### Locating the pressure that yields the required band gap in MgH2 (rutile)

Runs with HSE06@PBE in GPAW 26.7.0 are used to determine the pressure at which MgH2 (rutile) has a band gap of 4.864 eV, within 0.002 eV. The crystal structures were relaxed beforehand with PBEsol. Runs can be carried out at 0, 2.5, 5 and 7.5 GPa, and nowhere in between.

At 0 GPa, the first calculation gives 4.760 eV. With the first result too low at an end of the range, only one side of the settings was left to try. Setting 5 GPa came next and yielded 4.864 eV. This meets the target within the tolerance, so the search is complete after two runs.